Searching crystals that contain aluminium for the desired Young's modulus

Among 8 crystals that contain aluminium, the one with a Young's modulus of 123.5 GPa, within 2.0 GPa, was sought by calculating one candidate after another with LAK in VASP 6.6.1.

For each candidate, the volume per atom is already known from previous calculations and is shown below.

```
candidate  structure  volume per atom (Å³)
YScAlN3         P3m1                 11.63
Al4SbAs3        Pmm2                 25.22
AlSb        wurtzite                 30.78
RbAlO2         Fd-3m                 16.22
AlAs        wurtzite                 23.56
GaAlP2         P-4m2                 20.89
Al4As3P        P-43m                 22.81
Al4AsP3        P-43m                 21.41
```

The choice of candidates was guided by a trend seen earlier for crystals that contain aluminium: where the volume per atom is larger, the Young's modulus is mostly lower. The first candidate is AlAs, whose Young's modulus comes out as 115.7 GPa. Since the result lies below the target, the next candidate has a smaller volume per atom. It is Al4As3P, at 22.81 Å³, and it gives 124.3 GPa. This crystal meets the target within the tolerance and ends the search.